The task is to find, among 10 crystals that contain calcium, a crystal whose Debye temperature is 413.26 K within 10.00 K. I run PET-OMat-S in UPET for one candidate after another.

Earlier calculations give the mean nearest-neighbour distance for each candidate, as listed here.

| candidate | structure | mean nearest-neighbour distance (Å) |
|---|---|---|
| CaZrCo10 | P6/mmm | 2.4765 |
| CaCuBi | P6_3mc | 2.8692 |
| CaZrC4 | C2/m | 1.6637 |
| SrCaTaAlO6 | F-43m | 2.0901 |
| CaMnO3 | R-3 | 2.0109 |
| Sr2CaMgCu4As4 | C2/m | 2.6427 |
| Sr7CaIn2Bi2 | Fmm2 | 3.4228 |
| Ca2TiMnO6 | P4/mmm | 2.0619 |
| CaGa2C2 | P2/m | 2.1175 |
| CaRh2O6 | P-31m | 2.0061 |

Among crystals that contain calcium, earlier results show that a larger mean nearest-neighbour distance mostly comes with a lower Debye temperature. So I use the mean nearest-neighbour distance to decide which candidate to try.

I begin the search with CaZrC4 and obtain 484.35 K. I need a lower value, so I go to a crystal with a larger mean nearest-neighbour distance. For CaRh2O6, with 2.0061 Å, I get 416.08 K. This is the crystal I was after, which ends the search.